At which pressure does the mean nearest-neighbour distance of GaBPN (P3m1) come to 2.044 Å, within 0.001 Å? The question was answered with vdW-DF-C09 calculations carried out in SIESTA 5.4.2. Runs are available at 0, 2, 4 and 6 GPa and at no other settings, which means the setting in question can only be one of these.

The search begins at 0 GPa, where the result is 2.051 Å.

It is known that pressure usually brings the atoms closer together. With the current value too high, this pointed the search toward 4 GPa, and the run there gave 2.037 Å.

A straight line through the last two runs reaches the target at about 2.0 GPa, so the nearest available setting, 2 GPa, is taken next and gives 2.044 Å.

Since the value is within the tolerance, the search ends at this run, having used three runs in total.